The task was to find a crystal with a band gap of 3.12 eV, within 0.10 eV, among 10 crystals of space group C2/c. Calculations used WC in SIESTA 5.4.2, one crystal after another.

Earlier calculations gave the volume per atom of each candidate. The table lists them.

| candidate | volume per atom (Å³) |
|---|---|
| CaO2 | 12.2 |
| Ta2O5 | 11.8 |
| MgZn2 | 15.7 |
| BaC2 | 22.6 |
| ZrSiGe | 17.1 |
| ScInN2 | 12.1 |
| TiSiGe | 14.8 |
| BaSe2 | 32.2 |
| LiNbO3 | 12.1 |
| HfSiGe | 16.7 |

For crystals of space group C2/c, earlier data linked volume per atom and band gap. A larger volume per atom mostly came with a smaller band gap. That guided which candidate we tried. A first calculation on MgZn2 gave a band gap of 0.00 eV. This was too low. We picked Ta2O5, with a smaller volume per atom of 11.8 Å³. The result was 3.06 eV. The crystal matched the target. We stopped here.